The question is which biaxial strain in the (001) plane brings the mean nearest-neighbour distance of MgO (rock salt) to 2.088 Å, within 0.002 Å. It is answered with rigid-ion Morse in LAMMPS. Values are available at 0, +0.8, +1.6 and +2.4 %. Other settings have no entries.

We start at 0 %. This gives 2.120 Å. At the end setting of the first run, the value was too high. So the search can only move one way. +1.6 % comes next, with a result of 2.097 Å. A linear estimate places the target at about +2.23 %. So the next run is at +2.4 %, which gives 2.087 Å. That is within the tolerance. In total the search took three runs.